We look for the biaxial strain in the (100) plane that gives BaZrS3 (Pnma) a band gap of 0.64 eV, within 0.01 eV. Each run is a PBEsol calculation in VASP. Runs were possible at a fixed set of settings only. These were 0, +1, +2 and +3 %.

At 0 %, the calculation gives 0.59 eV. The search began at an extreme setting. The result came out too low. Only settings on one side can raise it, so +1 % is next. The new value is 0.64 eV. This is close enough to the target of 0.64 eV. The search stops after two runs.